Question: which biaxial strain in the (100) plane brings the band gap of GaAlN2 (Cm) to 2.930 eV, within 0.004 eV? We use PBE calculations in VASP to find out. The available settings are -3.6, -2.4, -1.2 and 0 %. No other values can be used.

At 0 %, the first run gives 2.764 eV. The first run used the setting at one end of the range, and its value is too low. Only settings on one side are left. The next run uses -1.2 %. It gives 2.890 eV. The last step went the right way, but not far enough. We go further, to -2.4 %. This gives 2.928 eV. We are close enough to 2.930 eV now, so we stop. In total we made three runs.